Among 12 films that contain carbon, a crystal with an ionisation energy of 4.49 eV within 0.10 eV is sought. The candidates are calculated one after another with PBE in SIESTA. The geometries used here had been obtained beforehand by relaxation with PBEsol. Values of the band gap are available from earlier calculations for all candidates and are collected in the table below.

```
candidate       crystal structure              film  band gap (eV)
BaP2C(10-10)                 R-3m             6.0 Å            0.2
Si5Ge4C(100)                 Imm2             3.7 Å            0.7
Ge3C(11-20)                   R3m             3.6 Å            0.5
ZrHfC2(10-10)                R-3m             3.8 Å            0.4
CdSiTeC(11-20)               P3m1             7.7 Å            0.5
CsCNO(100)                   Pnma             3.9 Å            5.3
ZrSiC2(10-10)              P6_3mc            14.3 Å            0.3
Si5C(100)                   I-4m2   5.4 Å, H-capped            0.3
SiC(10-10)               wurtzite  13.3 Å, H-capped            2.6
Si2GeC(010)                    Cm             3.5 Å            0.9
SiCO4(110)                 C222_1            13.3 Å            2.9
HfSiC2(11-20)                P3m1             8.2 Å            0.5
```

The choice of candidates was guided by earlier results for films that contain carbon, according to which those with a larger band gap mostly show a higher ionisation energy.

For Si5C(100), the first crystal calculated, the ionisation energy comes out as 4.15 eV. The result lies below the target. Accordingly, Si5Ge4C(100), whose band gap of 0.7 eV is larger, is calculated next and gives 4.92 eV. The value is too high, and ZrHfC2(10-10), having a smaller band gap of 0.4 eV, is therefore examined. It gives 3.34 eV. This result is too low, so a crystal with a larger band gap is taken next: Ge3C(11-20), with a band gap of 0.5 eV. It gives 4.51 eV. The target of 4.49 eV is reached within the tolerance, and the search was completed after four runs with this crystal.